Task: find the strain along [110] under uniaxial stress at which SiGe (zinc blende) has a volume per atom of 21.543 Å³ ± 0.010 Å³, using Tersoff in LAMMPS. Only 0, +0.75, +1.5 and +2.25 % are available as settings for the runs.

At 0 %, the first result is 21.272 Å³. The current result is too low. Because stretching a crystal usually gives it more volume, the step goes to +1.5 %. It gives 21.455 Å³. The linear estimate from the last two runs is about +2.22 %, so the next run is at +2.25 %, the closest available setting: 21.548 Å³. The result is close enough to 21.543 Å³, and the search ends here.